For AlBSb2 (P-4m2), the share of Sb replaced by P is varied until the density comes within 0.10 g/cm³ of 4.10 g/cm³. All runs use MACE-MPA-0 in MACE 0.3.16. No setting other than 0, 25, 50, 75 and 100 % is open for a run.

The first run, at 75 %, gives 3.44 g/cm³. This is too low. One run does not show which way to go, so a second run is made at 50 %. It gives 4.07 g/cm³. This is within the tolerance of the target. The search ends.